Finding the share of Pt replaced by Cu that gives Pt (fcc) a target volume per atom

For Pt (fcc), we look for the share of Pt replaced by Cu giving a volume per atom of 14.8 Å³, accepting results within 0.2 Å³. The calculations use MACE-MPA-0 in MACE. Runs are possible at 0, 25, 50, 75 and 100 % and at no other setting.

The first run, at 50 %, gives 13.8 Å³.
This is too low, and one run does not show which way to go, so a second run is made at 25 %. It gives 14.7 Å³.
This meets the target of 14.8 Å³ within the tolerance, which concludes the search.